The pressure at which HfSnS4 (P-3m1) reaches the wanted lattice parameter c

The lattice parameter c of HfSnS4 (P-3m1) should come to 11.510 Å, within 0.030 Å. I searched for the pressure that does this, using PBE+D3(BJ) in VASP. Keep in mind that the settings are limited to 0, 0.5, 1 and 2 GPa.

I began with a run at 0 GPa. It came out at 11.576 Å.
We are too high at this point. It is known that pressure usually shortens the lattice parameters. That points to 1 GPa, which gives 11.346 Å.
From the last two runs, a linear estimate gives roughly 0.29 GPa. So I ran 0.5 GPa, the nearest setting. That gave 11.450 Å.
Between 0 GPa and 0.5 GPa there is no other setting. The target of 11.510 Å is between their results, yet neither is within the tolerance. So I stop here. The closest is 0.5 GPa, at 11.450 Å. Interpolating gives about 0.26 GPa.